YMoSe3 (P3m1): finding the biaxial strain in the (0001) plane that gives the wanted mean nearest-neighbour distance

At what biaxial strain in the (0001) plane does the mean nearest-neighbour distance of YMoSe3 (P3m1) come to 2.5656 Å within 0.0009 Å? I determined this with PBE+D3(BJ) calculations in VASP. The available runs cover 0, +1.2, +2.4 and +3.6 % and nothing in between.

At +3.6 % the result is 2.5718 Å.

At this point the value was too high, and it is known that stretching a crystal usually moves its atoms apart. Following that, I tried +2.4 %, which gave 2.5662 Å.

That is within the tolerance, so I ended the search here after two runs.